Search over biaxial strain in the (0001) plane for Bi3Se4 (R-3m): the density should come to 8.15 g/cm³ within 0.01 g/cm³. Calculations: LDA, SIESTA. Only the settings -3, -2, -1 and 0 % are open for runs.

First run at 0 %: 8.11 g/cm³. The last result is too low, and stretching a crystal usually lowers its density. The next run therefore uses -2 % and gives 8.18 g/cm³. On a straight line through the last two runs, the target falls at about -1.1 %. The run at -1 %, closest to that, gives 8.15 g/cm³. That lies close enough to the target of 8.15 g/cm³, and the search stops here after three runs.

All runs described above are listed below in the order in which they were made.

```
strain (%)  density (g/cm³)
0                      8.11
-2                     8.18
-1                     8.15
```